Search over pressure for Te (Pm-3m): the volume per atom should come to 30.6 Å³ within 0.1 Å³. Calculations: PBEsol, VASP 6.6.1. Only the settings 0, 1.5, 3 and 4.5 GPa are open for runs.

Run 1 at 0 GPa yields 31.3 Å³. Current value: too high. It is known that pressure lowers the volume per atom. This points to 3 GPa as the next setting, and it gives 29.9 Å³. On a straight line through the last two runs, the target falls at about 1.5 GPa. The run at 1.5 GPa, closest to that, gives 30.6 Å³. That is near enough to 30.6 Å³, so the search ends after three runs.